## GaInSeS (P-6m2): finding the biaxial strain in the (0001) plane that gives a chosen band gap

At what biaxial strain in the (0001) plane does the band gap of GaInSeS (P-6m2) reach 0.969 eV, within 0.040 eV? Calculations with r2SCAN+rVV10 in VASP 6.6.1 answer this question. The calculations start from structures relaxed with another method, PBE+D3(BJ). Runs are possible at -2, -1, 0, +1 and +2 % and at no other setting.

A first calculation at +1 % gives 0.798 eV. With the value below the target, a probe at +2 % follows. It returns 0.607 eV. By a linear estimate, the target lies at about +0.1 %. The closest setting we can use is 0 %, which gives 0.991 eV. The tolerance is satisfied. The search therefore ends.